# Matching a wanted Drude plasma energy among elemental crystals

Among 11 elemental crystals, one is sought whose Drude plasma energy is 6.987 eV, within 0.200 eV. Each candidate is calculated in turn, using WC in SIESTA 5.4.2. The table below lists the Fermi velocity of each candidate. These values come from earlier calculations.

```
candidate	mean Fermi velocity (×10⁵ m/s)
Ca (fcc)	3.98
Mo (bcc)	7.93
Hf (fcc)	4.89
Al (hcp)	14.99
Y (fcc)	3.81
Li (fcc)	8.02
Li (bcc)	8.47
Na (bcc)	11.27
La (fcc)	4.66
Ti (fcc)	3.62
Zr (fcc)	5.09
```

Among elemental crystals, the Fermi velocity and the Drude plasma energy mostly rise together. So a higher Fermi velocity points to a higher Drude plasma energy. This guides the next choice.

First, Al is calculated. The result is 12.745 eV. The result is too high. The next candidate is Zr, with a lower Fermi velocity of 5.09 ×10⁵ m/s. It gives 6.872 eV. So this crystal meets the target of 6.987 eV. The search stops.